## Searching point defects in crystals that contain oxygen for a crystal with the change in volume per atom I need

Here 13 point defects in crystals that contain oxygen are screened for a change in volume per atom of 2.44 %, with a tolerance of 0.20 %, by calculating one candidate after the other with PBE in VASP. Earlier calculations already give the distance to the site's neighbours for every candidate, as listed here:

| candidate | crystal structure | defect | mean distance to neighbours (Å) |
|---|---|---|---|
| LaClO | P4/nmm | S-doped, cell of 24 atoms | 3.49 |
| Zn3CdO4 | P-4m2 | La-doped, cell of 32 atoms | 2.28 |
| WTeO6 | R-3 | Mo-doped, +1% biaxial strain in the (0001) plane, cell of 32 atoms | 1.91 |
| BaZrO3 | cubic perovskite | Hf-doped, cell of 35 atoms | 2.10 |
| HfGeO4 | Cmmm | Ag-doped, cell of 24 atoms | 2.13 |
| ScZnInO4 | Imma | Ga-doped, cell of 28 atoms | 2.07 |
| Ag4SO | P-43m | N-doped, cell of 24 atoms | 2.03 |
| Li3Cu2O4 | C2/m | 16.7% Ni | 1.87 |
| LaSc2AlO6 | R3 | Ga-doped, cell of 40 atoms | 2.07 |
| ZrO2 | P4_2/nmc | Nb-doped, cell of 24 atoms | 2.01 |
| LaCuSO | P4/nmm | 25% As | 2.45 |
| MgZnAl4O8 | Cm | Sn-doped, cell of 28 atoms | 2.23 |
| Na2WO4 | spinel | V-doped, cell of 28 atoms | 1.73 |

In earlier results for point defects in crystals that contain oxygen, those with a larger distance to the site's neighbours have mostly had a larger change in volume per atom as well, and this guides the choice here. The search begins with Li3Cu2O4 with 16.7% Ni, for which the change in volume per atom is −2.47 %. The result is too low, so a crystal whose distance to the site's neighbours is larger comes next. That is LaCuSO with 25% As (2.45 Å), which gives 2.35 %. Since this meets the target value 2.44 %, the search is finished.